For Fe2Co4SiPb (R-3m), I'm looking for the biaxial strain in the (0001) plane that gives a mean nearest-neighbour distance of 2.3745 Å ± 0.0005 Å, using PBE in VASP. Calculations were possible at -1, -0.5, 0, +0.5 and +1 %, and at no other settings.

Starting at 0 % gives 2.3824 Å. The value is above the target, but one run says nothing about the slope. A second run at -0.5 % gives 2.3845 Å. The last step went the wrong way, so next is +1 %, on the other side. It gives 2.3747 Å. Close enough to the target of 2.3745 Å. Done after three runs.